Using r2SCAN in GPAW, we searched for the strain along [001] under uniaxial stress at which GaBi (zinc blende) has a uniaxial stress of -0.467 GPa, within 0.070 GPa. Only -1.6, -0.8, +0.8 and +1.6 % are available as settings for the runs.

At -1.6 %, the result is -0.689 GPa. It is known that more stretching needs more tensile stress. The result so far was too low, so the next setting was +0.8 %. This gave 0.351 GPa. The linear estimate is -1.09 %. The nearest setting we can use is -0.8 %. It gives -0.346 GPa. The target of -0.467 GPa lies between the results for -1.6 % and -0.8 %. These settings are neighbours. Neither result is within the tolerance, so the search ends without a match. The closest result, -0.346 GPa, came from -0.8 %. Interpolating linearly between the two gives about -1.08 %.